At which pressure does the mean nearest-neighbour distance of AlBSbP (P3m1) come to 2.08 Å, give or take 0.01 Å? We answer this with PBEsol+D3(BJ) runs in SIESTA. The available settings are limited to 0, 3, 6, 9 and 12 GPa, and the answer must be sought among these.

We started at 0 GPa and got 2.15 Å. 6 GPa is the next setting to try, since the current value is too high and pressure usually brings the atoms closer together. It comes out at 2.11 Å.

Right direction, not far enough yet. Next is 9 GPa: 2.10 Å. The linear estimate says about 15.0 GPa. We ran the nearest available setting, 12 GPa, and got 2.08 Å. This falls within the tolerance of the target, and the search ends after four runs.